### What thickness of a film with (11-20) faces gives Hg2SeS (P3m1) the minimum direct gap we are after

The question was at which thickness of a film with (11-20) faces the minimum direct gap of Hg2SeS (P3m1) reaches 1.05 eV, to within 0.04 eV. I've tried to answer it with r2SCAN calculations in the unnamed code. We can run at 4.2, 6.4, 8.5 and 10.6 Å, but not at anything in between or beyond those.

I started at 6.4 Å, which gave 1.32 eV. That is above the target. To see which way the value moves, a second run was needed, and at 4.2 Å it gave 1.58 eV.

The value moved away from the target, so I went back the other way to 8.5 Å and got 1.07 eV. That falls within the tolerance, so no further runs were needed.

All the runs are set out below in chronological order.

```
thickness (Å)  minimum direct gap (eV)
6.4                               1.32
4.2                               1.58
8.5                               1.07
```